## Picking one of the crystals of the NiAs type by its Young's modulus

Task: among 11 crystals of the NiAs type, locate one whose Young's modulus lies within 8.0 GPa of 39.6 GPa. Each candidate gets its own PBEsol calculation in GPAW. The formation energies of the candidates come from earlier calculations and are listed below.

\begin{tabular}{lr}
\hline
candidate & formation energy (eV/atom) \\
\hline
HgTe & -0.023 \\
PdTe & -0.384 \\
MnS & -0.584 \\
WN & -0.400 \\
ZrSe & -1.425 \\
CoSi & -0.436 \\
ScSe & -1.690 \\
TiSi & -0.411 \\
HfSe & -1.196 \\
NiBi & -0.066 \\
GeSn & 0.145 \\
\hline
\end{tabular}

Earlier results for crystals of the NiAs type show that those with a higher formation energy mostly have a lower Young's modulus. This guides the choice of candidates. Starting candidate NiBi. Result: 117.8 GPa. We need a lower value and turn to GeSn, with a higher formation energy of 0.145 eV/atom. It returns 39.1 GPa. The result meets the target of 39.6 GPa, so this crystal is the answer.